Target volume per atom of Al3SbAs2 (P3m1): search over biaxial strain in the (0001) plane

Calculations with r2SCAN in VASP 6.6.1 were used to determine the biaxial strain in the (0001) plane at which the volume per atom of Al3SbAs2 (P3m1) reaches 25.131 Å³, within 0.040 Å³. No settings other than -1, -0.5, 0, +0.5 and +1 % were considered in the calculations.

A first run is made at +0.5 %. It gives 25.201 Å³. The next run used 0 %, which gave 25.003 Å³. This setting was chosen on the side indicated by physics, since stretching a crystal usually gives it more volume and the preceding value was too high. The closest result, 25.201 Å³, was obtained with +0.5 %, but it lies outside the tolerance, as does the result for the other neighbouring setting. Of the two settings, 0 % and +0.5 %, neither reaches 25.131 Å³, which lies between their results. Linear interpolation gives about +0.32 %.